The task was to identify which of 13 crystals that contain tin has a formation energy of -1.89 eV/atom within 0.10 eV/atom. The formation energy was computed successively for individual candidates with TPSS in VASP.

Earlier calculations provide the volume per atom for all candidates, as summarised below.

```
candidate                  volume per atom (Å³)
AgSn (CsCl type)                          21.79
Ba3Ti2SnO9 (Amm2)                         13.49
Sr3Ti2SnO9 (P4/mmm)                       12.68
Zr10AlSnPb6 (P-31m)                       22.50
SnO2 (Fd-3m)                              29.72
SiGe2SnO8 (Imm2)                           9.93
Cd2GeSn2O8 (C2/m)                         14.09
ZnSnO3 (R3c)                              11.47
SrSnO3 (cubic perovskite)                 13.66
SiSnAs2 (I-42d)                           23.84
Zr10AlIn6Sn (P-31m)                       21.87
In2AgSn2 (Fmm2)                           24.52
CsSnI3 (cubic perovskite)                 49.98
```

Earlier results establish a tendency within crystals that contain tin: those with a larger volume per atom mostly have a higher formation energy. The candidates were chosen with this in mind.

The search started with ZnSnO3, whose formation energy comes out as -1.64 eV/atom. To lower the result, we selected a crystal with a smaller volume per atom: SiGe2SnO8, at 9.93 Å³. Its calculation yields -1.91 eV/atom. As this value matches the target within the tolerance, the search ends with this crystal, after two runs in total.